For KCl (rock salt), the share of Cl replaced by Br is sought at which the longitudinal speed of sound equals 3.336 km/s within a tolerance of 0.040 km/s. The calculations are done with PET-OMAD-S in UPET 0.3.1. Calculations can be carried out only at the following settings: 0, 25, 50, 75 and 100 %.

The initial calculation at 75 % yields 3.198 km/s.

This is below the target. To learn which way to go, a second run is made at 50 %, which gives 3.362 km/s. The target is thus met within the tolerance, and the search concludes after two runs.